# The density of states near the Fermi level of crystals that contain erbium compared with a target value

Among 11 crystals that contain erbium, a crystal with a density of states near the Fermi level of 1.8 states/eV per atom, within 0.1 states/eV per atom, is sought. Calculations with PBEsol in VASP are carried out for one candidate after another. The volume per atom of each candidate, known from earlier calculations, is listed in the following table.

\begin{tabular}{lrr}
\hline
candidate & structure & volume per atom (Å³) \\
\hline
ErTiC4 & Pmmm & 9.24 \\
ErSb & rock salt & 28.80 \\
ErRh3C & Pm-3m & 13.92 \\
ErPt5 & P6/mmm & 17.72 \\
ErAs & rock salt & 23.38 \\
ErVO4 & I-4m2 & 13.03 \\
ErMnCoSi2 & I-4m2 & 14.61 \\
ErScGaAu & F-43m & 20.42 \\
ErTaO4 & I-4m2 & 14.46 \\
ErHgSn & half-Heusler & 26.74 \\
Er2H2C & I-4m2 & 20.33 \\
\hline
\end{tabular}

For crystals that contain erbium, earlier results indicate that the volume per atom and the density of states near the Fermi level mostly rise together. Candidates were therefore chosen on this basis. The search begins with ErHgSn, which gives 2.9 states/eV per atom. Since the value is too high, a candidate with a smaller volume per atom is chosen. ErScGaAu (20.42 Å³) gives 1.8 states/eV per atom. The target of 1.8 states/eV per atom is matched within the tolerance by this crystal, and the search was closed after two runs.